The question was which of 12 point defects in crystals that contain sulfur has a maximum gap near the Fermi level of 1.20 eV, within 0.03 eV. We calculated the maximum gap near the Fermi level for one candidate at a time with r2SCAN+rVV10 in VASP 6.6.1. The table below lists the change in volume per atom of each candidate, taken from earlier calculations.

```
candidate   crystal structure                      defect  change in volume (%)
Ge2SeS                 Pmn2_1                    12.5% Cl                   0.0
HfS2                CdI2 type  Co-doped, cell of 27 atoms                  −3.9
ZrS2                CdI2 type  Cd-doped, cell of 27 atoms                  −2.8
SnPS3                     R-3  Tl-doped, cell of 30 atoms                  −0.1
Ge4SnTe4S                 R3m   I-doped, cell of 30 atoms                   0.7
Zn3Cd2S5                  R3m  Cu-doped, cell of 30 atoms                  −0.9
Sn2Sb2Te4S              P-3m1  Hg-doped, cell of 36 atoms                  −0.7
GeSnSeS                    Pm                      25% Bi                   2.7
PtS2                CdI2 type  In-doped, cell of 27 atoms                  −0.1
W4TeSe3S4                  Pm                    12.5% Cr                  −0.9
HfSnS4                  P-3m1  Al-doped, cell of 24 atoms                  −2.9
HfSeS                      Cm                     16.7% N                  −3.3
```

Among point defects in crystals that contain sulfur, a larger change in volume per atom had mostly gone with a smaller maximum gap near the Fermi level in earlier results, and we chose candidates accordingly.

The first candidate was In-doped PtS2, and its maximum gap near the Fermi level came out as 0.66 eV.

Too low. The next candidate, Cd-doped ZrS2, had a smaller change in volume per atom of −2.8 % and came out at 1.18 eV.

This was the crystal we were looking for, so the search ended after two runs.